The task: find the share of Si replaced by Ge at which the volume per atom of Si3N4 (Fd-3m) comes to 9.107 Å³, within 0.080 Å³. The runs use PBEsol in VASP 6.6.1. For this search, the available settings are 0, 16.7, 50, 83.3 and 100 %. Values in between cannot be calculated.

Run one is at 0 %. It yields 8.301 Å³. The first run used the setting at one end of the range. Its result was too low. Only settings on one side remain, so 16.7 % comes next. It gives 8.574 Å³. Draw a straight line through the last two results. It hits the target at about 49 %. We run the nearest setting, 50 %, and get 9.078 Å³. The result matches 9.107 Å³ within the tolerance. We stop here.